# Adjustment of pressure to reach a set lattice parameter a for La (P6_3/mmc)

This search determined the pressure at which the lattice parameter a of La (P6_3/mmc) equalled 3.75 Å within 0.01 Å, using PBE in VASP 6.6.1. Calculations could be carried out only at 0, 0.5, 1 and 1.5 GPa.

The search began at 1 GPa, where the calculation gave 3.73 Å.

It was known that pressure usually shortens the lattice parameters. As the value was too low, 0.5 GPa was chosen next, and it gave 3.75 Å. With this value inside the tolerance, the search was complete after two runs.